The aim is to find, among 13 crystals of three elements, a crystal with an effective electron mass of 0.08 mₑ, accepted within 0.02 mₑ. Each candidate is calculated separately with PBE+D3, using CP2K 2026.2. The calculations start from structures that were relaxed earlier with r2SCAN. The following table gives the minimum direct gap of the candidates, as obtained in earlier calculations.

```
candidate  structure  minimum direct gap (eV)
Ag3AsS3         C2/c                      1.7
Zn4Te3Se       I-42m                      1.1
LaHO2         P2_1/m                      4.3
Ga2CdSe4         I-4                      1.5
CsRbO2          Imm2                      1.9
Cd3SeS2           R3                      0.9
K2SiF6         Fm-3m                      7.7
Zn3SeS2           R3                      1.8
Mg3SeS2           R3                      3.0
SiGeO4        P2_1/c                      3.0
InAlN2            Cm                      1.3
Cd4Te3Se       I-42m                      0.6
K2CO3           C2/c                      4.1
```

The choice of candidates is guided by earlier results for crystals of three elements: there, a larger minimum direct gap mostly comes with a larger effective electron mass.

The search begins with K2CO3, which gives 0.60 mₑ.

To bring the value down, the next candidate should have a smaller minimum direct gap. The choice is Cd4Te3Se, at 0.6 eV, which gives 0.05 mₑ.

From the last two points, a straight line predicts a minimum direct gap of roughly 0.8 eV. The nearest remaining crystal is Cd3SeS2, with 0.9 eV. It yields 0.10 mₑ.

The search is complete after three runs, because this crystal matches the target within the tolerance.